## Screening crystals of space group Pmmm for a target net spin moment per atom

Which of 8 crystals of space group Pmmm has a net spin moment per atom of 1.02 μB, within 0.05 μB? The net spin moment per atom is calculated for one candidate at a time, with rVV10 in VASP. Relaxation of the structures was done earlier, with PBEsol.

The density of states near the Fermi level of every candidate is known from earlier calculations. We list them below.

```
candidate    DOS within 0.2 eV of the Fermi level (states/eV per atom)
Fe2Ni2PdPt3                                                      0.910
Fe2Co3Ni2Pt                                                      0.777
Al4CoNi2Ru                                                       0.350
Fe2Ni2CuPt3                                                      0.891
MnFe2Ni2Pt3                                                      0.890
Fe2Ni2Pt3Ir                                                      0.953
MnFe2Co3Ni2                                                      1.085
HfTi2CrN4                                                        0.399
```

Earlier results for crystals of space group Pmmm show a trend. Those with a higher density of states near the Fermi level mostly have a larger net spin moment per atom. We use this to guide the choice.

For Fe2Ni2Pt3Ir, the first candidate, the calculated net spin moment per atom is 1.15 μB. Since the value is too high, we move to a lower density of states near the Fermi level. The candidate is Fe2Ni2CuPt3 (0.891 states/eV per atom), which gives 1.03 μB. This is the crystal we were looking for. No more candidates are needed.